Calculations with PBEsol in VASP are used to identify which of 11 crystals with the Heusler structure reaches a minimum optical phonon frequency of 114.53 cm⁻¹, within 3.00 cm⁻¹. The candidates are treated one at a time. Each candidate's bulk modulus is known from earlier work of this kind and is shown in the following table.

| candidate | bulk modulus (GPa) |
|---|---|
| TaGaRu2 | 265.76 |
| Fe2ReSi | 291.88 |
| LiAg2Sn | 74.97 |
| HfVFe2 | 201.72 |
| ZrAlCu2 | 140.84 |
| YCu2Pb | 84.46 |
| LiGa2Au | 80.00 |
| ZnPd2Bi | 126.43 |
| LiZnCu2 | 96.62 |
| LiGa2Ir | 139.93 |
| TaAlNi2 | 209.75 |

Earlier results for crystals with the Heusler structure show that those with a higher bulk modulus mostly also have a higher minimum optical phonon frequency, and this guides the choice among the candidates.

1. Calculated first, HfVFe2 has a minimum optical phonon frequency of 209.38 cm⁻¹.
2. With the value above the target, LiAg2Sn is chosen for its lower bulk modulus of 74.97 GPa. Its result is 88.53 cm⁻¹.
3. Linear estimation gives a bulk modulus of about 102.24 GPa for the target. Among the candidates left, LiZnCu2 lies nearest at 96.62 GPa, and its result is 135.73 cm⁻¹.
4. The target should lie near a bulk modulus of 86.90 GPa, by a straight line through the last two results. YCu2Pb has 84.46 GPa, the nearest value left. The calculation gives 106.40 cm⁻¹.

After four runs, the search closes without a match. Taken together with the rule that guided it, the results point to a crystal whose bulk modulus lies between 84.46 GPa and 96.62 GPa, yet none of the remaining candidates falls in that range. The nearest result was that of YCu2Pb, at 106.40 cm⁻¹.